A screen of crystals of space group P-3m1 for a chosen maximum zone-centre phonon frequency without LO shift

Which of 8 crystals of space group P-3m1 has a maximum zone-centre phonon frequency without LO shift of 357.3 cm⁻¹, within 7.0 cm⁻¹? The maximum zone-centre phonon frequency without LO shift is calculated for one candidate at a time with r2SCAN in GPAW 26.7.0.

For each candidate, the mean nearest-neighbour distance from earlier calculations is given in the table below.

| candidate | mean nearest-neighbour distance (Å) |
|---|---|
| Al3Pt2 | 2.515 |
| Pb3Te2Se | 3.179 |
| AlInAs2 | 2.699 |
| HfCu2P2 | 2.378 |
| Na2AgI3 | 3.156 |
| Ge2PbSe3 | 2.866 |
| CaCd2As2 | 2.779 |
| GaAlAs2 | 2.643 |

Earlier results for crystals of space group P-3m1 show a tendency for the maximum zone-centre phonon frequency without LO shift to be lower when the mean nearest-neighbour distance is larger. This is used to guide the selection. We start with Pb3Te2Se, which gives 130.9 cm⁻¹. Because this is too low, the search moves to HfCu2P2, a crystal with a smaller mean nearest-neighbour distance of 2.378 Å. Its result is 357.9 cm⁻¹. This crystal matches the target of 357.3 cm⁻¹ within the tolerance and is the one that was looked for.